# Screening crystals of space group I-42m for a target minimum direct gap

The aim is to find which of 12 crystals of space group I-42m has a minimum direct gap of 0.808 eV, within 0.200 eV. The minimum direct gap is calculated with HSE06 in VASP, one candidate at a time. The geometries of the crystals come from an earlier relaxation with PBEsol. For all candidates, the mean atomic mass is known in advance, as shown below.

```
candidate   mean atomic mass (u)
CaCu2SnSe4                 75.22
NaLaTi2O6                  35.36
Ag2HgSnSe4                106.37
HfTi3O8                    37.51
ZrHf2SnO8                  57.91
NaTi2BiO6                  42.37
CdCu2GeSe4                 78.50
Tl2HgSiTe4                143.48
HfSn3O8                    55.22
CdCu2SiTe4                 97.25
Hf3SnO8                    65.18
ZrHf2TiS8                  62.71
```

Among crystals of space group I-42m, a higher mean atomic mass has mostly gone together with a smaller minimum direct gap in earlier results, and the search uses this as a guide.

The first candidate is CaCu2SnSe4, and its minimum direct gap comes out as 1.401 eV.

As the result exceeds the target, we turn to a crystal with a higher mean atomic mass, namely CdCu2GeSe4 (78.50 u), which yields 0.835 eV.

This crystal is therefore the one that was looked for, and the search ends here.